I look for the isotropic strain that gives HgS (zinc blende) a shortest interatomic distance of 2.565 Å, within 0.005 Å. Method: PBE, run in the unnamed code. I can only run the calculation at -2, -1, -0.5, 0, +0.5, +1, +1.5, +2, +2.5 and +3 %.

Starting point 0 %. Result: 2.594 Å. Current result: too high. Because stretching the lattice lengthens the bonds, the next setting is −2 %. It gives 2.543 Å. Drawing a straight line through the last two results, I expect the target at about −1.14 %. At −1 %, the nearest setting, the result is 2.568 Å. That meets the target of 2.565 Å, and I end the search.